Tuning the density of Co6Ni5Rh (P3m1) by strain along [0001] under uniaxial stress

Runs with MACE-MPA-0 in MACE 0.3.16 determine at which strain along [0001] under uniaxial stress the density of Co6Ni5Rh (P3m1) comes to 9.09 g/cm³, within 0.01 g/cm³. No settings other than -0.8, 0, +0.8 and +1.6 % are available for runs.

At 0 % the result is 9.17 g/cm³.

The current value is too high. It is known that stretching a crystal usually lowers its density. The next setting is therefore +0.8 %, giving 9.13 g/cm³.

Taking the last two runs as a straight line, the target falls at about +1.60 %. The closest setting available, +1.6 %, yields 9.09 g/cm³.

The result is within the tolerance, and the search stops.